## Finding the right pressure for the band gap of Ba2TiSnO6 (P4/mmm)

In this part we want to find the pressure at which the band gap of Ba2TiSnO6 (P4/mmm) reaches 3.37 eV, within 0.02 eV. To answer this we ran calculations with HSE06 in VASP. For the crystal structures we relied on a previous relaxation done with PBE. Our choice was restricted to the settings we could actually run, which were 0, 4, 8 and 16 GPa.

At 0 GPa, the result is 3.05 eV. The value from the first run, at the extreme setting, was too low. With only one direction left to go, we moved on to 8 GPa. This run gave 3.26 eV. From a straight line through the last two runs we expect the target at about 12.2 GPa. The nearest setting is 16 GPa, giving 3.38 eV. This meets the target of 3.37 eV within the tolerance, which ends the search.